### Search among crystals of space group Cm that contain sulfur for a given band gap

A crystal with a band gap of 1.23 eV (tolerance 0.05 eV) is sought among 10 crystals of space group Cm that contain sulfur. Each candidate is calculated in turn, using WC in GPAW. Prior to these calculations, all structures had been relaxed with PBEsol.

Known mean atomic masses of the candidates:

| candidate | mean atomic mass (u) |
|---|---|
| Cd4Te2SeS | 101.98 |
| AlGaS3 | 38.58 |
| MnCdS2 | 57.87 |
| Zn4Te2SeS | 78.47 |
| Pb4Te2SeS | 149.38 |
| Zn4S3O | 46.71 |
| Zn3Hg2Te3S2 | 104.42 |
| Zn2SO | 44.70 |
| Hg4Te2SeS | 146.07 |
| Mg3Hg2Te3S2 | 92.10 |

For crystals of space group Cm that contain sulfur, a higher mean atomic mass has mostly been found together with a smaller band gap in earlier results. The next candidate was selected on this basis.

The search begins with Zn3Hg2Te3S2, which gives 0.00 eV. The value falls short of the target. A lower mean atomic mass is chosen, that of AlGaS3 (38.58 u), giving 1.26 eV. With this result the search ends, since this crystal is the one being looked for.